The question was which of 9 crystals that contain titanium had an effective hole mass of 0.40 mₑ, within 0.04 mₑ. We calculated the effective hole mass one candidate at a time, with r2SCAN+rVV10 in the unnamed code. The geometries came from an earlier relaxation with PBEsol. Each candidate had a minimum direct gap from previous calculations. These values are listed below.

```
candidate    structure  minimum direct gap (eV)
Sr3Zr2TiO9        Cmmm                    3.342
HfTiSi4N8           Pm                    2.559
Zr2Hf2TiO10       R-3m                    2.476
Zr2TiSn3O9        Amm2                    2.570
Ti2SnPbO6       P4/mmm                    1.478
ZrTi3O8           Pmm2                    3.399
Zr2TiPb3O9        Amm2                    3.258
Sr2TiGeO6        P-3m1                    2.908
Zr2TiGe3O9        Amm2                    2.989
```

We relied on a trend seen in crystals that contain titanium. Where the minimum direct gap was larger, the effective hole mass was mostly larger too. The next candidate was picked on that basis.

A first calculation on ZrTi3O8 gave an effective hole mass of 1.48 mₑ. The result was above the target. We chose Zr2Hf2TiO10, whose minimum direct gap was smaller at 2.476 eV. It gave 0.88 mₑ. This was too high. We picked Ti2SnPbO6, with a smaller minimum direct gap of 1.478 eV. The result was 0.42 mₑ. This was the one. It met the target of 0.40 mₑ, and the search ended after three runs.